# Ga4TeSe2S (P3m1): setting the mean nearest-neighbour distance by way of the biaxial strain in the (0001) plane

The question here is at which biaxial strain in the (0001) plane the mean nearest-neighbour distance of Ga4TeSe2S (P3m1) reaches 2.4403 Å, within 0.0010 Å, and we answer it with PBE+D3(BJ) calculations in the unnamed code. We're limited here, because the only settings available for a run are -3.6, -2.4, -1.2 and 0 %.

Our opening run at 0 % yields 2.4669 Å.

The value so far is too high, and since stretching a crystal usually moves its atoms apart, the next setting to try is -2.4 %, which gives 2.4488 Å.

Drawing a straight line through the last two points puts the target near -3.5 %, so we go to -3.6 %, the closest available setting, and get 2.4402 Å.

That is within the tolerance of the target, so the search stops here.